## Selecting among crystals of space group P-6m2 by maximum zone-centre phonon frequency without LO shift

The task is to find which of 12 crystals of space group P-6m2 has a maximum zone-centre phonon frequency without LO shift of 205.06 cm⁻¹, within 20.00 cm⁻¹. The maximum zone-centre phonon frequency without LO shift is computed with PBEsol in VASP 6.6.1, one candidate at a time.

For each candidate the mean atomic mass is known in advance. The values are as follows.

\begin{tabular}{lr}
\hline
candidate & mean atomic mass (u) \\
\hline
KZrPBr2 & 64 \\
In2Ni3Ag & 86 \\
InCu2Sb & 91 \\
BaAlGe & 79 \\
ZrWC2 & 75 \\
CuRh3 & 93 \\
InAg2Sb & 113 \\
SrScGeH & 52 \\
InAu2Sb & 158 \\
Ta2VN3 & 76 \\
Ca2Sc2As2C & 47 \\
Fe2TeSe & 80 \\
\hline
\end{tabular}

In earlier results for crystals of space group P-6m2, candidates with a higher mean atomic mass mostly showed a lower maximum zone-centre phonon frequency without LO shift. That trend guides the selection here.

1. First up is In2Ni3Ag, with a calculated maximum zone-centre phonon frequency without LO shift of 264.90 cm⁻¹.
2. Too high. We move to a crystal with a higher mean atomic mass, namely CuRh3 (93 u), which gives 257.79 cm⁻¹.
3. A straight line through the last two results suggests a mean atomic mass near 145 u. InAu2Sb, at 158 u, is the nearest remaining candidate and yields 163.10 cm⁻¹.
4. The result falls short, so we pick InAg2Sb, with a lower mean atomic mass of 113 u. Its result is 188.69 cm⁻¹.

This crystal falls within the tolerance of the target, so the search ends with it.